Finding the strain along [110] under uniaxial stress that gives GeO2 (rutile) the minimum direct gap we want

We want the strain along [110] under uniaxial stress at which the minimum direct gap of GeO2 (rutile) reaches 1.84 eV, within 0.01 eV, and we find it with WC calculations in FLEUR MaX-R8.1. The structures we start from come out of an earlier relaxation with r2SCAN, not with the method used here. The runs are limited to -2, -1, 0, +1 and +2 %, and nothing in between.

We begin with 0 %, which gives 1.73 eV. We're below the target, but with a single run we can't tell which direction helps. So we run at −1 % and get 1.78 eV.

We take a linear estimate through the last two runs: about −2.2 %. The nearest available setting, −2 %, gives 1.84 eV. We are within the tolerance now, so we can stop. In total it takes three runs.

The table below lists every run from above, in the order we ran them.

| strain (%) | minimum direct gap (eV) |
|---|---|
| 0 | 1.73 |
| −1 | 1.78 |
| −2 | 1.84 |